The minimum direct gap of TiFe2Sn (Heusler) is to be brought to 0.39 eV, within 0.01 eV, by choosing the biaxial strain in the (001) plane. The calculations use GPAW with r2SCAN. Calculations can be done at -2.4, -1.6, -0.8 and 0 % and at no other setting.

The first run, at 0 %, gives 0.43 eV. A value that is too high at the outermost setting leaves a single direction open. The search therefore continues with -1.6 % and obtains 0.34 eV.

A straight line through the last two runs reaches the target at about -0.71 %. The nearest setting available is -0.8 %, which gives 0.38 eV. This is within the tolerance, and the search ends.